### Search among crystals of four elements for a target minimum direct gap

Target: a minimum direct gap of 3.16 eV, within 0.09 eV. Candidates: 13 crystals of four elements. Method: PBEsol in the unnamed code, one candidate per run. Previous calculations provide the following formation energy for the candidates.

| candidate | formation energy (eV/atom) |
|---|---|
| TaPb2BiO6 (Pmm2) | −1.7100 |
| HfSiGe2O8 (P3m1) | −2.2858 |
| Li2Al2SeS3 (C2) | −1.2310 |
| Sc2Ag2TeSe3 (Fmm2) | −0.8351 |
| MgZn4CdO6 (Cm) | −1.5778 |
| LiTaCu2S4 (P-42m) | −0.8121 |
| AlGa2In3P6 (C222) | −0.3178 |
| Al2In2AsP3 (Amm2) | −0.3577 |
| Na8Ti3SnO12 (C2) | −2.2823 |
| Al4SbAs2P (Cm) | −0.3580 |
| CsAgMoS4 (F-43m) | −0.4728 |
| NbInPb2O6 (Amm2) | −1.8257 |
| Al2InAs2P (P3m1) | −0.3700 |

Previous results on crystals of four elements indicate that the minimum direct gap is mostly smaller when the formation energy is higher. This trend directs the search.

Run 1: CsAgMoS4, with a minimum direct gap of 1.81 eV.

Since the value is below the target, the search moves to a lower formation energy. MgZn4CdO6, at −1.5778 eV/atom, yields 0.73 eV.

MgZn4CdO6 moved the value away from the target. The formation energy is therefore not the only factor, and the search continues. Since the value is below the target, the search moves to a lower formation energy. HfSiGe2O8, at −2.2858 eV/atom, yields 3.22 eV.

This matches 3.16 eV within the tolerance. The search ends here.